We search 11 films with (11-20) faces for one with an ionisation energy of 8.2 eV to within 0.1 eV, computing each candidate in turn with HSE06@PBE in GPAW. The structures used here were obtained from an earlier relaxation with PBE.

The candidates and their band gap, as obtained in earlier calculations, are:

```
candidate         crystal structure             film  band gap (eV)
Ga2O3(11-20)                    R-3            5.1 Å            3.7
HfAl2CdO6(11-20)              P-3m1            5.1 Å            4.0
GaAlP2(11-20)                   R3m            3.9 Å            2.8
Cd2TeSe(11-20)                  R3m            6.8 Å            2.1
ZnCdSeS(11-20)                 P3m1            4.1 Å            3.4
BaCaF4(11-20)                  R-3m            8.4 Å            7.5
Ga2CS(11-20)                    R3m            3.5 Å            2.3
Al2InN3(11-20)                 P3m1            8.1 Å            2.1
Mg2AsI(11-20)                   R3m           11.2 Å            1.9
CdZnS2(11-20)                   R3m            8.0 Å            2.9
SiGe5(11-20)                   P3m1  6.1 Å, H-capped            1.9
```

Among films with (11-20) faces, previous calculations indicate that those with a larger band gap tend to have a higher ionisation energy. The search uses this trend. First, Ga2CS(11-20) is calculated, yielding 6.0 eV. Since the value lies below the target, we choose HfAl2CdO6(11-20), a crystal with a larger band gap (4.0 eV). It returns 7.0 eV. To raise the result, the search moves to a larger band gap with BaCaF4(11-20) (7.5 eV), which gives 8.3 eV. This is the crystal sought, and the search ends after three runs.